The aim is to find the biaxial strain in the (0001) plane at which Ga2PN (P3m1) reaches a density of 4.703 g/cm³, to within 0.010 g/cm³. We use PBE calculations, run in ABINIT 10.8.3. The settings we can compute are limited to -1, 0, +1 and +2 %.

At 0 %, the first run gives 4.742 g/cm³.

The value so far is too high. Since stretching a crystal usually lowers its density, the next setting to try is +1 %, which gave 4.669 g/cm³. This one does not resolve. The target, 4.703 g/cm³, falls between the results for the neighbouring settings 0 % and +1 %, and both are outside the tolerance. +1 % is the closer of the two, giving 4.669 g/cm³. A straight-line estimate places the target at about +0.5 %.